# Tuning the minimum direct gap of SnC (P6_3mc) through the strain along [0001] under uniaxial stress

The aim of this part of the work was to locate the strain along [0001] under uniaxial stress for which the minimum direct gap of SnC (P6_3mc) equals 0.922 eV within a tolerance of 0.010 eV. The calculations were carried out with PBEsol in VASP. Since runs are possible only at -1.2, 0, +1.2 and +2.4 %, the answer is restricted to these values.

An initial calculation at 0 % yields 0.871 eV.

As this falls short of the target and the direction of the dependence was not yet known, we made a second run at +1.2 % and obtained 0.770 eV.

As the last step went in the wrong direction, we turned to the other side and calculated at −1.2 %, which gives 0.926 eV.

This value lies within the tolerance, so the search was complete after three runs.